Sought is the pressure that brings the volume per atom of Li5BiO (F-43m) to 15.9 Å³, to within 0.2 Å³, as calculated with PBEsol in VASP. The setting must be one of 0, 2, 4 and 8 GPa, as no other runs are possible.

A first calculation at 8 GPa yields 13.7 Å³.

So far the result is too low, and pressure lowers the volume per atom. This points to 4 GPa as the next setting. It gives 15.0 Å³.

From the last two runs, a linear estimate gives about 1.2 GPa. Of the settings available, 2 GPa is nearest: 15.8 Å³.

Since this lies within the tolerance of the target value, no further runs are needed.